## The density of crystals of space group P-6m2 and the search for a match

Among 15 crystals of space group P-6m2, we look for one with a density of 6.85 g/cm³, within 0.40 g/cm³. The density is calculated for one candidate at a time with PBEsol in the unnamed code. The mean atomic mass needs no new calculation, since it is known for every candidate. Here it is.

```
candidate,mean atomic mass (u)
Ta2P3,91.0
Ca2TeSe,71.7
Li2TaNbN2Cl2,48.3
Re3N,143.2
Li2AsCl,31.1
MgTi4InC2,44.3
Zr2CN,52.1
NbVRuC,64.2
LiTaNCl,59.3
ZrHf3N4,85.3
Co3Ir,92.3
Pd2SnBi,135.1
TaNb5N6,60.8
TaPbSe2,136.5
Ti12TlCd2Sn,70.1
```

Among crystals of space group P-6m2, a higher mean atomic mass has mostly gone together with a higher density in earlier results, and the search makes use of this.

The calculation for Re3N, the first candidate, gives 19.67 g/cm³.

The result is above the target. Turning to a crystal with a lower mean atomic mass, we pick Li2AsCl (31.1 u) and get 2.83 g/cm³.

Following a straight line through the latest pair of results gives a mean atomic mass of about 57.9 u. At 59.3 u, LiTaNCl is the closest candidate left, and it gives 7.43 g/cm³.

A straight line through the last two results puts the target at a mean atomic mass of about 55.7 u. Of the candidates left, Zr2CN comes nearest (52.1 u), and it gives 7.05 g/cm³.

The value now falls within the accepted range around the target, so this is the crystal the search was after.